Calculations with Stillinger-Weber in LAMMPS 22 Jul 2025 are used to determine the biaxial strain in the (001) plane at which ZnS (zinc blende) has a volume per atom of 19.589 Å³, to within 0.030 Å³. No settings other than -1.2, 0, +1.2 and +2.4 % were considered in the runs.

We begin at 0 %, where the calculation yields 19.749 Å³. The current value is too high, and the physics offers a clear guide here: stretching a crystal usually gives it more volume. Following this, the search turns to -1.2 %, where the value is 19.581 Å³. That result is close enough to the target, so no further runs are needed. In total the search took two runs.